A screen of crystals of space group Cmcm for a chosen band gap

Among 11 crystals of space group Cmcm, we look for a band gap of 3.35 eV. A deviation of up to 0.10 eV is accepted. Candidates are calculated one by one with PBE0@PBE, using GPAW. The structures used here come from an earlier relaxation with PBE.

Each candidate has a known mean atomic mass, as follows:

```
candidate    mean atomic mass (u)
CaMgF4                      23.40
TaSbO5                      54.67
Ga2Tl2Te3Se                126.25
ZnSn2O5                     47.85
CdSn2O5                     53.73
Ga2O3                       37.49
MgHfO3                      50.16
RbAuSe                     120.47
AgBF4                       32.45
Hf3N2O3                     76.44
Zr3N2O3                     43.71
```

For crystals of space group Cmcm, a higher mean atomic mass mostly means a smaller band gap. We use this to choose the next candidate. The search begins with AgBF4, which gives 6.12 eV. Above the target. Next candidate: Hf3N2O3, with a higher mean atomic mass of 76.44 u. Result: 5.37 eV. This is too high. So the next crystal should have a higher mean atomic mass. We take RbAuSe, with mean atomic mass 120.47 u. It gives 3.32 eV. This crystal meets the target of 3.35 eV. The search ends after three runs.